Screening crystals of the Cu3Au type by shear modulus

Which of these 12 crystals of the Cu3Au type reaches a shear modulus of 56 GPa? A miss of up to 3 GPa is allowed. We compute the shear modulus of one candidate after another, using PET-OMat-S in UPET.

The table shows the mean nearest-neighbour distance for every candidate, taken from earlier calculations.

\begin{tabular}{lr}
\hline
candidate & mean nearest-neighbour distance (Å) \\
\hline
TaIr3 & 2.77 \\
Fe3Sb & 2.68 \\
Cu3Ir & 2.61 \\
Ac3La & 3.93 \\
GdTl3 & 3.41 \\
NiAg3 & 2.83 \\
NbZn3 & 2.79 \\
FePd3 & 2.75 \\
LaPb3 & 3.52 \\
Co3Au & 2.62 \\
CuPd3 & 2.74 \\
Mn3Si & 2.55 \\
\hline
\end{tabular}

For crystals of the Cu3Au type, earlier results link mean nearest-neighbour distance and shear modulus. Where the mean nearest-neighbour distance is larger, the shear modulus is mostly lower. That steers the search.

Our first choice is TaIr3. The calculation gives 200 GPa. That is too high. So we pick a crystal with a larger mean nearest-neighbour distance: Ac3La, whose mean nearest-neighbour distance is 3.93 Å. It gives 8 GPa. The last two results, joined by a straight line, point to a mean nearest-neighbour distance of roughly 3.64 Å. Next: LaPb3 (3.52 Å), result 18 GPa. This is below the target. Next comes GdTl3, whose mean nearest-neighbour distance is smaller: 3.41 Å. It gives 22 GPa. Too low. The next candidate should have a smaller mean nearest-neighbour distance. We take NiAg3 (2.83 Å), which gives 31 GPa. The value falls short. We choose NbZn3 next, since its mean nearest-neighbour distance, 2.79 Å, is smaller. It gives 70 GPa. Consider where the search has led. The rule we followed, together with the results, puts the mean nearest-neighbour distance of the wanted crystal between 2.79 Å and 2.83 Å. We have no untried candidate in that range, so the search stops. Of all the results, that of NbZn3 came nearest, at 70 GPa.